Using UPET with PET-OMAD-S, we search for the share of N replaced by C at which HfN (rock salt) reaches a bulk modulus of 247.48 GPa, within 2.00 GPa. Calculations are available only at the following settings: 0, 25, 50, 75 and 100 %.

The first run, at 0 %, gives 263.68 GPa. Since the first run already sat at one end of the range of settings and its value was too high, the remaining candidates all lie on one side of it. Of these, 50 % comes next, and it gives 246.48 GPa. This is within the tolerance of the target, so the search ends here. For exactly 247.48 GPa, interpolation between the runs gives about 47.1 %.